The aim is the volume per atom at which ZnS (rock salt) has a pressure of 0.4 GPa (tolerance 0.3 GPa). Runs were done with LDA in VASP. Only 13.927, 14.575, 15.223, 15.313 and 15.87 Å³ can be run, and nothing in between.

A first run at 15.87 Å³ yields −3.3 GPa.

The last value is too low, and a smaller volume means a higher pressure. The next setting is therefore 15.223 Å³, with a result of 1.0 GPa.

The last two runs, joined by a straight line, reach the target at roughly 15.313 Å³. At 15.313 Å³, the nearest possible setting, the result is 0.3 GPa.

That is close enough to 0.4 GPa to be within the tolerance, so no further runs are needed.